## Searching crystals that contain gallium for a wanted formation energy

The task was to find a crystal with a formation energy of −0.30 eV/atom, within 0.02 eV/atom, among 10 crystals that contain gallium. Calculations used LDA in VASP, one crystal after another.

The volume per atom of every candidate was already known from earlier calculations. Here they are.

| candidate | structure | volume per atom (Å³) |
|---|---|---|
| Al3Ga5As5P3 | P3m1 | 21.3 |
| Ga2In2SbP3 | Cmm2 | 24.1 |
| ScGa3C | Pm-3m | 15.5 |
| GaIn6Sb7 | R3 | 32.8 |
| GaIn7As8 | Pm | 26.8 |
| GaIn7As2P6 | Pm | 24.8 |
| TiGaNi | P-62m | 13.0 |
| Ga7InN8 | P3m1 | 11.6 |
| AlGaInAs3 | P3m1 | 24.0 |
| KGaCuAs2 | P-4m2 | 24.0 |

For crystals that contain gallium, earlier data linked volume per atom and formation energy. A larger volume per atom mostly came with a higher formation energy. That guided which candidate we tried. The search began with Ga7InN8, which gave −0.70 eV/atom. The value fell short, so we moved to a larger volume per atom. Al3Ga5As5P3, at 21.3 Å³, gave −0.40 eV/atom. Fitting a straight line to the last two results gave a volume per atom of about 24.5 Å³. The next run was on GaIn7As2P6, with 24.8 Å³. The value was −0.22 eV/atom. The result was above the target. We chose AlGaInAs3, whose volume per atom was smaller at 24.0 Å³. It gave −0.31 eV/atom. That result lay within the tolerance. This was the crystal looked for, found after four runs.